### Search among crystals that contain nitrogen for a crystal with a prescribed density

Among 12 crystals that contain nitrogen, one with a density of 3.00 g/cm³, within 0.30 g/cm³, was sought. The density was calculated for one candidate at a time with VASP at the PBE level. For all candidates, the mean atomic mass was known beforehand. The values are given below.

```
candidate    structure  mean atomic mass (u)
HfTiCr2N4         P2/m                 48.30
AlGa5Sb5N           Cm                 83.20
B4P3N             Pmm2                 18.77
Y2Sc2InN5       I4/mmm                 45.26
Zr2Hf3CN4          R3m                 78.60
ZrVN2           P4/mmm                 42.55
Hf5GeN8           R-3m                 76.94
Hf3Ti5N8          Pmmm                 55.43
Sc3In2N5          C2/m                 43.45
HfSiGe2N4O2         P1                 43.99
TiNbCN          P4/mmm                 41.70
Si5GeN8             Cc                 23.22
```

In earlier results for crystals that contain nitrogen, candidates with a higher mean atomic mass mostly showed a higher density as well. The search is directed accordingly.

For AlGa5Sb5N, calculated first, the result was 5.22 g/cm³. Since the last result was too high, a candidate with a lower mean atomic mass was taken. For Hf3Ti5N8 (55.43 u), 8.76 g/cm³ was obtained. Contrary to the rule of thumb, the result for Hf3Ti5N8 departed from the target. The mean atomic mass alone is thus insufficient as a guide, and the search was continued. A result above the target was obtained, so B4P3N was selected, having a lower mean atomic mass of 18.77 u. The calculation gave 3.05 g/cm³. This crystal meets the tolerance and is recorded as the result of the search, which required three runs.